**Search for a specified transverse speed of sound among crystals that contain bismuth**

The objective is to find, among 9 crystals that contain bismuth, a crystal whose transverse speed of sound is 2.123 km/s within 0.040 km/s. Each candidate is calculated separately with PBEsol in VASP 6.6.1.

Earlier calculations provide the mean nearest-neighbour distance for each candidate. These values are given in the following table.

| candidate | structure | mean nearest-neighbour distance (Å) |
|---|---|---|
| NaBiO3 | R3c | 2.1406 |
| ScAg2BiS4 | P2/m | 2.6638 |
| BiAsO4 | I4_1/a | 1.8386 |
| RuBiO3 | R3c | 2.0983 |
| Na6BiSb | P-6m2 | 3.1206 |
| CdBi2O6 | P-31m | 2.1486 |
| Ba2BiAsO6 | Fm-3m | 2.1277 |
| GaBi | wurtzite | 2.7357 |
| BaMg2BiAs | C2/m | 2.8913 |

Among crystals that contain bismuth, a larger mean nearest-neighbour distance has in earlier results mostly gone with a lower transverse speed of sound. The choice of candidates is guided accordingly.

For BiAsO4, the first candidate, the calculated transverse speed of sound is 2.476 km/s. To lower the result, the next crystal has a larger mean nearest-neighbour distance: CdBi2O6, at 2.1486 Å. Its calculation gives 2.104 km/s. This is the crystal in question, and no further candidates are examined.